Target: a mean nearest-neighbour distance of 2.0712 Å for MgZn5O6 (Cm), within 0.0080 Å. Setting varied: share of Zn replaced by Cd. Method: SevenNet-0 in SevenNet. For this question, the choice is limited to 0, 40, 60, 80 and 100 %, since those are the only settings at which runs are possible.

Starting at 60 %, we obtain 2.0537 Å.

Since the value is too low and one run says nothing about direction, we add a run at 40 %, which yields 2.0352 Å.

Fitting a straight line to the last two runs gives about 79 %. The nearest available setting, 80 %, yields 2.0919 Å.

Neither 60 % nor 80 % gives a result within the tolerance, although the target of 2.0712 Å falls between them and no setting lies in between. The nearer one is 60 %, with 2.0537 Å. Linear interpolation suggests the target would be reached at about 69 %.